I searched 10 crystals with the half-Heusler structure for a net spin moment per atom of 0.6 μB, allowing 0.1 μB. The calculations were made with PBEsol in CP2K, one candidate after another.

For each candidate, the density of states near the Fermi level has been calculated previously and is given in the following table.

```
candidate  DOS within 0.2 eV of the Fermi level (states/eV per atom)
MnNiSb                                                          0.25
MnPdSb                                                          0.31
HfTiSi                                                          1.26
MnCoSb                                                          0.59
CoNiSi                                                          1.57
TiFeP                                                           1.55
VNiSi                                                           1.29
MnPtSb                                                          0.31
CoMoSi                                                          1.40
VNiAs                                                           0.90
```

Among crystals with the half-Heusler structure, a higher density of states near the Fermi level has mostly gone together with a smaller net spin moment per atom in earlier results, and this guided the search.

I began with MnCoSb, whose net spin moment per atom came out as 1.0 μB.

The result being too high, the next candidate was VNiAs, which has a higher density of states near the Fermi level (0.90 states/eV per atom). It gave 0.6 μB.

This is the crystal I was looking for, so the search ends here.